I look for the pressure that gives AlAgAs2P2 (C2) a density of 4.84 g/cm³, within 0.01 g/cm³. Method: PBEsol, run in VASP. I can only run the calculation at 0, 0.5, 1 and 1.5 GPa.

Starting point 0 GPa. Result: 4.71 g/cm³. The value so far is too low. Since pressure raises the density, I moved to 1 GPa, which gave 4.80 g/cm³. Drawing a straight line through the last two results, I expect the target at about 1.44 GPa. At 1.5 GPa, the nearest setting, the result is 4.84 g/cm³. This result is within the tolerance, so no further runs are needed.